At which shear strain between [001] and [110] does the maximum zone-centre phonon frequency without LO shift of Cu2O (Pn-3m) reach 636.70 cm⁻¹, within 0.90 cm⁻¹? Calculations with PET-OMat-S in UPET answer this. Only the values 0, +1.5, +3 and +4.5 % can be sampled in the calculations.

The search begins at 0 %, which gives 618.14 cm⁻¹. Run one used the outermost setting, and the value came out too low. The remaining settings are all on one side. The search moved to +1.5 %. This run gave 619.06 cm⁻¹. The last step went the right way but not far enough. The next run is at +3 %, further on, and gives 628.77 cm⁻¹. A linear estimate from the last two runs puts the target near +4.2 %. The closest setting is +4.5 %. It gives 636.18 cm⁻¹. This value is close enough to the target. The search is complete after four runs.